Effect of pressure on the band gap of NaI (rock salt)

Target: a band gap of 4.39 eV for NaI (rock salt), within 0.08 eV. Setting varied: pressure. Method: PBE in the unnamed plane-wave code. For this question, the choice is limited to -2, -1, 0, 0.3, 0.7, 1.5, 3, 5, 7.5 and 10 GPa, since those are the only settings at which runs are possible.

The first run, at 0 GPa, gives 3.58 eV.

That is too low, and a single run does not tell us which way to move. A second run at -1 GPa gives 3.39 eV.

Drawing a straight line through the last two results, the target falls at about 4.26 GPa. The nearest setting we can use is 5 GPa. It gives 4.21 eV.

Fitting a straight line to the last two runs gives about 6.32 GPa. The nearest available setting, 7.5 GPa, yields 4.44 eV.

This falls inside the tolerance, so no further runs are needed. In total the search took four runs.

For reference, every run is collected in the following table in the order it was carried out.

```
pressure (GPa)  band gap (eV)
0                        3.58
-1                       3.39
5                        4.21
7.5                      4.44
```